## Finding the biaxial strain in the (001) plane that gives SiGeO4 (P-42_1m) a desired volume per atom

Calculations with PBEsol in VASP 6.6.1 are used to determine the biaxial strain in the (001) plane at which SiGeO4 (P-42_1m) reaches a volume per atom of 8.782 Å³, allowing a deviation of 0.020 Å³. Calculations are available only at -1.2, 0, +1.2 and +2.4 %, so the answer can be given only in terms of these settings.

The first run, at 0 %, gives 8.619 Å³.

The value obtained so far is too low, and since stretching a crystal usually gives it more volume, the next run was placed at +1.2 %, which gave 8.770 Å³. This falls within the tolerance around the target of 8.782 Å³, so the search closes after two runs.